The target is a mean nearest-neighbour distance of 2.558 Å for Ga5Sb3As2 (R3m), within 0.002 Å, and the setting to find is the strain along [0001] under uniaxial stress. The runs used PBE in VASP. Runs are possible only at -3, -1.5, 0, +1.5 and +3 %.

Starting at +3 % gives 2.600 Å. The value so far is too high. Since stretching a crystal usually moves its atoms apart, the next run was 0 %, which gave 2.578 Å. A linear estimate through the last two runs gives about -2.7 %. -3 % is the nearest setting there, with 2.558 Å. At -3 % the result, 2.558 Å, meets the target of 2.558 Å. That took three runs.